### Ti3NbSi4 (Pmmm): finding the biaxial strain in the (100) plane for a given in-plane stress

Which biaxial strain in the (100) plane gives Ti3NbSi4 (Pmmm) an in-plane stress of −1.68 GPa, within 0.30 GPa? Runs with LDA in SIESTA settle this. Calculations can only be run at the following settings: -1.5, -0.75, +0.75 and +1.5 %.

We start at +1.5 % and obtain 3.26 GPa. The value so far is too high. Since more stretching needs more tensile stress, the next setting to try is −0.75 %, which gives −1.57 GPa. This falls within the tolerance, which ends the search.